**GaInO3 (Cm): the strain along [001] under uniaxial stress required for a prescribed band gap**

The aim was to find the strain along [001] under uniaxial stress that brings the band gap of GaInO3 (Cm) to 1.13 eV, within a tolerance of 0.01 eV, on the basis of LDA calculations carried out in CP2K 2026.2. Runs can be carried out only at 0, +1, +2 and +3 %, with no intermediate settings.

We began at 0 %, which yields 1.19 eV. With the first run placed at one end of the range of settings and its result too high, all remaining candidates lie on a single side. Among them, +1 % comes next, and it gives 1.16 eV.

The linear estimate based on the last two runs is about +2.0 %, and the closest setting that can be used, +2 %, gives 1.13 eV. The result lies close enough to 1.13 eV to fall within the tolerance, and no further runs are needed.